At which pressure does the minimum direct gap of YGaIn2N4 (Pm) reach 0.892 eV, within 0.007 eV? Calculations with PBEsol in Quantum ESPRESSO answer this. Runs are possible only at 0, 1.5, 3 and 6 GPa.

At 0 GPa, the first calculation gives 0.762 eV.

The value from the first run, made at an end of the range, is too low. The settings left all lie on one side. The next run uses 1.5 GPa and yields 0.797 eV.

The linear estimate from the last two runs is about 5.6 GPa. The next run uses the nearest available setting, 6 GPa, and gives 0.894 eV.

This meets the target 0.892 eV within the tolerance. The search ends here, after three runs.